## Screening crystals of space group P3m1 by mean nearest-neighbour distance

We look for a crystal among 11 crystals of space group P3m1 whose mean nearest-neighbour distance is 2.4136 Å, within 0.0100 Å. The mean nearest-neighbour distance is calculated with LDA, using CP2K, for one candidate after the other. The table below lists the mean atomic mass of each candidate, which is already known.

```
candidate,mean atomic mass (u)
Al5GaAs6,55
CdSiP2,51
Ga2InAs2P,73
LaAlAsP,68
Zn5HgTeSe5,87
Al2InAsP2,51
Ge7C,65
Bi2PCl,121
MgGeN2,31
MgHgS2,72
Ga3InTe2Se2,92
```

Earlier results for crystals of space group P3m1 show that those with a higher mean atomic mass mostly have a larger mean nearest-neighbour distance. We use this to guide the choice of the next candidate. A first calculation for MgGeN2 gives 1.8536 Å. Too low. The next choice is Zn5HgTeSe5, with a higher mean atomic mass of 87 u, and it yields 2.4527 Å. That is too high. Moving to a lower mean atomic mass, we take Ga2InAs2P, whose mean atomic mass is 73 u. Its result is 2.4226 Å. Since this is close enough to 2.4136 Å, we have found the crystal and stop here after three runs.